## A crystal with a set formation energy among crystals that contain titanium

This search looks for a formation energy of -1.23 eV/atom, within 0.08 eV/atom, among 11 crystals that contain titanium, calculating one candidate at a time with LDA in SIESTA 5.4.2.

From earlier calculations, the candidates have the following mean nearest-neighbour distances:

\begin{tabular}{lrr}
\hline
candidate & structure & mean nearest-neighbour distance (Å) \\
\hline
TiSe2 & CdI2 type & 2.5332 \\
Ti2BrN2Cl & R3m & 2.2045 \\
Ti3AgSe6 & P-3m1 & 2.5636 \\
Ti2TeS3 & P3m1 & 2.4701 \\
MgTiO3 & P4mm & 1.8746 \\
Zr2TiWSi4 & Pmm2 & 2.5701 \\
Ti5CN4 & I4/m & 2.0877 \\
HfTiN2Cl2 & Pmm2 & 2.1760 \\
TiAl2 & Cmmm & 2.6881 \\
HfTiSi4C6 & P3m1 & 1.9187 \\
TiZn3 & Cu3Au type & 2.6735 \\
\hline
\end{tabular}

Among crystals that contain titanium, earlier results link a larger mean nearest-neighbour distance to a higher formation energy in most cases. The search uses this. First calculated is Ti3AgSe6: -1.02 eV/atom. Above the target. Next is Ti2TeS3, whose mean nearest-neighbour distance is smaller at 2.4701 Å, giving -1.21 eV/atom. That matches the target of -1.23 eV/atom, so this is the crystal sought. The search ends after two runs.